Search over pressure for a chosen maximum zone-centre phonon frequency without LO shift of CeRu4P12 (Im-3)

The target was a maximum zone-centre phonon frequency without LO shift of 447.4 cm⁻¹ for CeRu4P12 (Im-3), within 1.0 cm⁻¹, reached by varying the pressure. The calculations used r2SCAN in the unnamed code. Runs were possible only at 0, 2, 4, 6 and 8 GPa.

At 4 GPa, the first run gave 435.8 cm⁻¹. Too low, but one point did not fix the direction. A second run at 8 GPa gave 447.1 cm⁻¹. This was within the tolerance, and the search for 447.4 cm⁻¹ ended after two runs.